# Searching among elemental crystals for a chosen maximum zone-centre phonon frequency without LO shift

Which of 13 elemental crystals has a maximum zone-centre phonon frequency without LO shift of 196.3 cm⁻¹, within 5.0 cm⁻¹? We answer this by calculating candidates one by one with SevenNet-l3i5 in SevenNet. The table below lists the volume per atom of each candidate, taken from earlier calculations.

```
candidate  structure  volume per atom (Å³)
C           P6_3/mmc                  5.72
Sn           diamond                 36.82
Cu               hcp                 11.79
Re               hcp                 15.09
Ga              Cmce                 20.36
Li               hcp                 20.09
Zr            P6/mmm                 22.92
Os               hcp                 14.35
Nb               hcp                 18.97
Ge           diamond                 23.76
Ag               hcp                 18.06
Al               hcp                 16.48
Sb              R-3m                 32.08
```

The choice is guided by a trend seen in earlier results for elemental crystals: a larger volume per atom mostly comes with a lower maximum zone-centre phonon frequency without LO shift. Starting with Nb, we obtain 189.9 cm⁻¹. Being below the target, this points to a smaller volume per atom, so we try Ag at 18.06 Å³. It yields 149.9 cm⁻¹. The result for Ag moved away from the target, against the rule of thumb, so the volume per atom is evidently not all that matters. Since the result is too low, we move to Re, whose volume per atom of 15.09 Å³ is smaller. Its result is 197.5 cm⁻¹. This is the crystal that was sought, so the search ends here.